For CdSe (wurtzite), we searched for the biaxial strain in the (0001) plane that brings the volume per atom to 27.796 Å³, allowing a deviation of 0.060 Å³, using Stillinger-Weber as implemented in LAMMPS 22 Jul 2025. Runs are available at -0.75, 0, +0.75 and +1.5 % and at no other settings.

At 0 %, the starting point, the result is 27.681 Å³. The value so far is too low. Since stretching a crystal usually gives it more volume, the next run moved to +0.75 %, which gave 27.973 Å³. The target of 27.796 Å³ is bracketed by the results for 0 % and +0.75 %, adjacent settings, but both miss the tolerance. The best available choice is 0 %, giving 27.681 Å³. Drawing a straight line between the two results, the target would be reached at about +0.30 %.